Selecting a crystal from crystals of the Cu3Au type by its minimum optical phonon frequency

Using EAM in LAMMPS, I calculate the minimum optical phonon frequency of 12 crystals of the Cu3Au type one at a time until one reaches 160 cm⁻¹ within 3 cm⁻¹.

The volume per atom of each candidate is known from earlier calculations and is listed below.

| candidate | volume per atom (Å³) |
|---|---|
| TaAg3 | 17.096 |
| AgAu3 | 16.802 |
| Ni3Pd | 12.018 |
| MgAg3 | 18.171 |
| CoCu3 | 11.639 |
| Ag3Pd | 16.342 |
| Au3Pd | 16.392 |
| Pd3Pt | 14.627 |
| Ta3Ni | 15.162 |
| Cu3Pd | 12.668 |
| Ni3Au | 12.375 |
| TaMo3 | 17.305 |

In earlier results for crystals of the Cu3Au type, the minimum optical phonon frequency mostly went down when the volume per atom went up. This guides the search.

1. First I calculate CoCu3 and get 179 cm⁻¹.
2. That is too high, so I take a crystal with a larger volume per atom next: Cu3Pd, whose volume per atom is 12.668 Å³. It gives 140 cm⁻¹.
3. Drawing a straight line through the last two points, I expect the target near a volume per atom of 12.140 Å³. I take Ni3Pd, at 12.018 Å³ the nearest one left, and get 160 cm⁻¹.

This crystal meets the target, and I end the search.